### Which of the crystals that contain oxygen has the wanted minimum direct gap?

The task is to find which of 14 crystals that contain oxygen has a minimum direct gap of 3.3 eV, within 0.2 eV. The minimum direct gap is calculated one candidate at a time with HSE06 in VASP 6.6.1.

Previous calculations provide the mean nearest-neighbour distance of all candidates, as follows:

| candidate | mean nearest-neighbour distance (Å) |
|---|---|
| LiLaO2 (P6_3/mmc) | 1.942 |
| Ba2ScTaO6 (Fm-3m) | 2.190 |
| InO (I4/mmm) | 2.193 |
| NaSr2AuO4 (P4/mmm) | 2.194 |
| SiO2 (I-42d) | 1.609 |
| MgIn2O4 (spinel) | 2.075 |
| SiGeO4 (I-4) | 1.636 |
| SnO2 (P1) | 1.929 |
| TaNO (P2_1/c) | 2.022 |
| Li6PClO5 (F-43m) | 1.846 |
| ZrO2 (Pca2_1) | 2.066 |
| SrTiO3 (cubic perovskite) | 2.110 |
| La2MgHfO6 (R-3) | 2.121 |
| BaCaScNbO6 (R3) | 2.106 |

A helpful pattern from earlier work on crystals that contain oxygen is that those with a larger mean nearest-neighbour distance mostly have a smaller minimum direct gap. We can use that to decide which candidate to try. The first candidate is BaCaScNbO6, and its minimum direct gap comes out at 4.9 eV. That is too high, so the next candidate should have a larger mean nearest-neighbour distance: NaSr2AuO4, with a mean nearest-neighbour distance of 2.194 Å. It gives 3.2 eV. This is close enough to the target of 3.3 eV, so the search ends here, after two runs.